## How to tune the volume per atom of Ga2In4As3P3 (Cm) through the biaxial strain in the (001) plane

At which biaxial strain in the (001) plane does the volume per atom of Ga2In4As3P3 (Cm) reach 24.511 Å³? We allow a tolerance of 0.020 Å³ and find the answer with PBEsol calculations in Quantum ESPRESSO. We cannot choose any setting we like here. The only ones we can run are -1.5, -1, -0.5 and 0 %.

Our first calculation is at 0 %, and the result is 24.845 Å³.
At this point the result is too high. Here a basic fact helps us: stretching a crystal usually gives it more volume. Following it, we choose -0.5 % for the next run and obtain 24.681 Å³.
A straight line through the last two runs reaches the target at about -1.02 %. The nearest setting available is -1 %, and it gives 24.520 Å³.
We have reached 24.511 Å³ within the tolerance, and the search ends here.